Target: an in-plane stress of 1.3 GPa ± 0.1 GPa for TiMoTe4 (P4/mmm). The setting varied is biaxial strain in the (001) plane, and each run is a PBEsol calculation in GPAW 26.7.0. The available settings are limited to -1.5, -0.75, +0.75 and +1.5 %.

The first run, at +0.75 %, gives 0.6 GPa. It is known that more stretching needs more tensile stress. As the value at this point was too low, +1.5 % was chosen next and returned 1.3 GPa. That lies close enough to 1.3 GPa, and the search stops after two runs.